A wanted refractive index among crystals of space group C2

The aim is to find, among 11 crystals of space group C2, one with a refractive index of 2.26, to within 0.04. Candidates are calculated one after another with PBEsol, using VASP 6.6.1. The minimum direct gap of each candidate is known from earlier calculations:

| candidate | minimum direct gap (eV) |
|---|---|
| Al2Au2SeS3 | 1.9 |
| Ti3GeO8 | 3.6 |
| HfSi2O6 | 5.3 |
| TiSi2O6 | 4.3 |
| ZrSi2O6 | 5.4 |
| AlBN2 | 2.6 |
| InPSe2S2 | 1.9 |
| Na3LiAl4O8 | 3.8 |
| B3SbO6 | 4.3 |
| Si3SnO8 | 3.5 |
| HfSi3Ge2N8 | 2.0 |

For crystals of space group C2, earlier results suggest that minimum direct gap and refractive index move in opposite directions: a larger minimum direct gap usually means a lower refractive index. This is how the candidates are chosen. We start with TiSi2O6. Its refractive index comes out as 1.70. The result is too low. We move to a crystal with a smaller minimum direct gap, HfSi3Ge2N8 (2.0 eV), which gives 2.41. The linear estimate from the last two results is a minimum direct gap of about 2.5 eV. The closest remaining candidate is AlBN2 (2.6 eV). It gives 2.24. That matches the target 2.26 within the tolerance, and the search ends after three runs.